# Tuning the minimum direct gap of CsPbBr2Cl (P4/mmm) by strain along [100] under uniaxial stress

For CsPbBr2Cl (P4/mmm), the strain along [100] under uniaxial stress is varied until the minimum direct gap comes to 1.406 eV within 0.020 eV. Method: PBE, program: VASP. Calculations can be carried out at -4.5, -3, -1.5 and 0 % and at no other settings.

A first run at 0 % gives 1.702 eV.

With the first value too high and the first setting already at the edge of the range, all remaining candidates lie on one side. The run at -1.5 % followed, giving 1.615 eV.

The linear estimate is about -5.1 %. Nearest setting: -4.5 %. Result: 1.394 eV.

The value is within the tolerance, and the search was stopped here, after three runs.